The task is to find, among 13 crystals of space group F-43m, a crystal whose mean nearest-neighbour distance is 2.86 Å, within 0.04 Å. Each candidate is calculated in turn with SevenNet-0 as implemented in SevenNet 0.13.0.

The table below lists the known mean atomic mass of every candidate.

| candidate | mean atomic mass (u) |
|---|---|
| HfPd5 | 118.43 |
| HfNi5 | 78.66 |
| MnIn4FeO8 | 49.86 |
| BaSrZrNbO6 | 50.51 |
| HfPt5 | 192.32 |
| ZrHfW4 | 167.51 |
| LaTiAlGeO6 | 38.24 |
| MgFePbH6 | 32.60 |
| KSrHfBiO6 | 61.02 |
| Ge5SnN8 | 42.42 |
| ZrSiO4 | 30.55 |
| V4FeS8 | 39.70 |
| ZnSO4 | 26.91 |

Among crystals of space group F-43m, a higher mean atomic mass has mostly gone together with a larger mean nearest-neighbour distance in earlier results, and the choice of candidates is guided by this. Starting with KSrHfBiO6, we obtain a mean nearest-neighbour distance of 2.25 Å. The result lies below the target. Moving to a higher mean atomic mass, we calculate HfPd5 (mean atomic mass 118.43 u) and find 2.74 Å. Since the result is too low, the next candidate should have a higher mean atomic mass. We choose ZrHfW4, with 167.51 u, and obtain 2.86 Å. This crystal matches the target of 2.86 Å within the tolerance and is the one that was looked for.